**Screening crystals of 5 elements for a target effective hole mass**

This search covers 10 crystals of 5 elements. The target is an effective hole mass of 1.569 mₑ, with a tolerance of 0.060 mₑ, and I calculate the candidates singly with rSCAN in VASP. All structures were relaxed beforehand with r2SCAN, and I kept them fixed for the calculations reported here. Before choosing, I collected the band gap of each candidate from earlier calculations, as shown in the following table.

| candidate | structure | band gap (eV) |
|---|---|---|
| ZnBeCd3Te4Se | C222 | 1.4 |
| Ba2SrHf2TiO9 | Cmmm | 2.9 |
| Cd4Hg2Te4SeS | C2 | 0.4 |
| YScAlInN4 | Cm | 1.8 |
| ZnCd3HgTe4Se | C222 | 0.7 |
| MgZnCd3Te4Se | C222 | 1.4 |
| Si4GeSn2PbO16 | Cm | 2.1 |
| ZrHfSiGeO8 | P2 | 4.7 |
| ScGaSiGeO7 | P1 | 4.6 |
| SrZrTiPbO6 | Pmm2 | 2.7 |

Earlier results for crystals of 5 elements show that those with a larger band gap mostly have a larger effective hole mass, and I used this to guide my choice.

Starting with SrZrTiPbO6, I get 0.575 mₑ for the effective hole mass. The value is below the target. I therefore chose ZrHfSiGeO8, with its larger band gap of 4.7 eV, and got 1.545 mₑ. This crystal is the one that matches the target of 1.569 mₑ, so the search is complete.